For Fe4Te3S (I4mm), the pressure is sought that gives a volume per atom of 18.836 Å³ to within 0.200 Å³. Each setting is evaluated with PBE+D3(BJ) in VASP. Calculations are available only at 0, 3, 6 and 12 GPa, so the question can be answered only for these settings.

For the first run, at 0 GPa, the value obtained is 19.291 Å³.

It is known that pressure lowers the volume per atom. With the current value too high, the search therefore continues at 6 GPa, where the result is 17.674 Å³.

From a straight line through the latest two points, the target is expected at about 1.7 GPa. The next run therefore uses 3 GPa, the closest available setting, and yields 18.339 Å³.

The target 18.836 Å³ falls between the results for 0 GPa and 3 GPa, which are adjacent settings. Both miss the tolerance. Closest: 0 GPa, at 19.291 Å³. A straight line between the two results crosses the target near 1.4 GPa.